Selection from crystals that contain lead by formation energy

The formation energy is to be calculated, candidate by candidate, for 12 crystals that contain lead until one matches -1.0969 eV/atom within 0.0900 eV/atom. All runs use r2SCAN+rVV10 in the unnamed plane-wave code. Earlier calculations give the volume per atom of each candidate:

```
candidate   structure  volume per atom (Å³)
ScPbPBr2        P-6m2                 36.49
ZnSnPbSe4         I-4                 30.65
ScPb2SbO6      P4/mmm                 13.25
ZrSn2Pb3O9       Pmm2                 13.88
ZrTiSnPbO6        R3m                 13.39
Ca2PbO4          Pbam                 13.65
K2SnPbI6       P4/mmm                 48.04
SiSnPbC           R3m                 19.71
Sc2PbTe4         R-3m                 31.32
Pb2Sb2O5        P-3m1                 16.30
TaInPb2O6      P4/mmm                 13.70
PbSb4Te7        P-3m1                 32.95
```

Among crystals that contain lead, previous calculations indicate that those with a larger volume per atom tend to have a higher formation energy. The search uses this trend.

For ZrSn2Pb3O9, the first candidate, the formation energy comes out as -2.0146 eV/atom. This is too low, so a crystal with a larger volume per atom follows: Sc2PbTe4, with 31.32 Å³. It gives -1.1099 eV/atom. This is the crystal sought, and the search ends after two runs.